Suppose we want the band gap of BiIO (single layer) to be 3.16 eV, within 0.02 eV. At which strain along a shortest lattice vector under uniaxial stress does this happen? We find out through calculations with PBE0@PBE, run in GPAW. The geometry of each crystal was taken from a previous relaxation, which used LDA as its method. Only 0, +1, +2 and +3 % are available as settings for the runs, and any answer must be chosen from among them.

We begin with a first run at 0 %, which gives 3.21 eV. Since the first run sat at the edge of the available settings and its value was too high, all remaining candidates lie on one side. Of these, +1 % comes next, and it gives 3.13 eV. Since 0 % and +1 % are neighbours and the target 3.16 eV lies between their results, there is nothing left to try, and neither result is close enough. The best we can offer is +1 %, with 3.13 eV. A straight line through the two results reaches the target at roughly +0.6 %.